**Target elastic constant C33: a search through crystals that contain copper**

Calculations with PET-OMat-S in UPET were run on 14 crystals that contain copper, one at a time, to find one whose elastic constant C33 reached 155.7 GPa within 6.0 GPa.

Values of volume per atom from earlier calculations, one per candidate:

```
candidate           volume per atom (Å³)
Al3Cu2Pt (P4/mmm)                  13.87
NiCu6Pt (P-6m2)                    12.25
Nb2Cu3Ag (R-3m)                    14.97
InCoCu2 (P4mm)                     13.77
In4Cu7Pd (P-3m1)                   15.42
CuAgN (P6_3/mmc)                   13.05
Fe6CuSn4 (R-3m)                    15.82
CoCuTeSe (R3m)                     17.76
Co2Cu2AsP (P4mm)                   12.30
Mn3ZnAl5Cu3 (P4mm)                 13.18
Al4CoCu2Ir (P4mm)                  12.95
MnCuSe2 (P3m1)                     22.43
SrGaCuP2 (I-4m2)                   19.48
Ti3TaCu2 (P4/mmm)                  15.65
```

For crystals that contain copper, earlier results showed volume per atom and elastic constant C33 moving in opposite directions: where the volume per atom was larger, the elastic constant C33 was mostly lower. The candidates were chosen accordingly.

A first calculation on Nb2Cu3Ag gave an elastic constant C33 of 224.8 GPa. Since the value was too high, the next candidate needed a larger volume per atom. SrGaCuP2, at 19.48 Å³, was run and gave 97.7 GPa. Fitting a straight line to the last two results pointed to a volume per atom of about 17.42 Å³. Next was CoCuTeSe, with 17.76 Å³, the nearest available. Result: 97.3 GPa. CoCuTeSe went the wrong way, against the rule of thumb. The volume per atom evidently did not decide the result alone. Continued. Since the value was too low, the next candidate needed a smaller volume per atom. In4Cu7Pd, at 15.42 Å³, was run and gave 160.8 GPa. With 160.8 GPa, In4Cu7Pd was close enough to 155.7 GPa. The search ended after four runs.